Finding the strain along [100] under uniaxial stress that gives Ta2O5 (Pbam) a chosen uniaxial stress

Calculations with PBEsol in VASP 6.6.1 seek the strain along [100] under uniaxial stress at which the uniaxial stress of Ta2O5 (Pbam) equals 0.41 GPa, within 0.05 GPa. The possible settings are -2, -1, +1 and +2 %. Values between them were not calculated.

The first run, at -1 %, gives -0.22 GPa. So far the value was too low. The search moved to +2 % because more stretching needs more tensile stress. This run gave 0.52 GPa. The target lies between the results at -1 % and +2 %. The next run is at +1 %, between the two. It gives 0.27 GPa. Between the neighbouring settings +1 % and +2 %, the result crosses the target of 0.41 GPa. Both results remain outside the tolerance. Of the two, +2 % comes closest, with 0.52 GPa. By a straight line, the target would be reached at about +1.6 %.